# Selection from crystals that contain thorium on the basis of electronic permittivity

The aim was to find which of 13 crystals that contain thorium has an electronic permittivity of 3.81 to within 0.20. Candidates were calculated one after another with the unnamed code at the PBEsol level.

The minimum direct gap of each candidate, as known from earlier calculations, is listed in the following table.

```
candidate           minimum direct gap (eV)
ThO2 (Pnma)                            3.42
ThSiO4 (I4_1/amd)                      5.07
ThTi2O6 (C2/m)                         3.27
ThGeO4 (I4_1/a)                        4.08
Th2BrN2Cl (P2_1/m)                     2.51
ThNaCuS3 (Cmcm)                        1.87
ThCuAgS3 (Cmcm)                        1.72
Th2TeN2 (I4/mmm)                       1.51
ThZr2O6 (C2/m)                         4.63
ThLi2N2 (P-3)                          2.25
ThNa2F6 (P-62m)                        6.73
Th2SN2 (I4/mmm)                        1.86
ThO2 (I4_1/amd)                        3.02
```

For crystals that contain thorium, earlier results indicate that the electronic permittivity is mostly lower when the minimum direct gap is larger. This relation was applied in selecting the candidates. For ThO2 (Pnma), the first candidate, the electronic permittivity was calculated as 5.50. A crystal with a larger minimum direct gap was required, since the result was too high. For ThZr2O6, with 4.63 eV, the calculation yielded 4.53. According to a linear estimate, the target corresponded to a minimum direct gap of about 5.53 eV. The next candidate was ThSiO4 (5.07 eV), which gave 3.78. This crystal matches the target of 3.81 within the tolerance and was accordingly taken as the result of the search.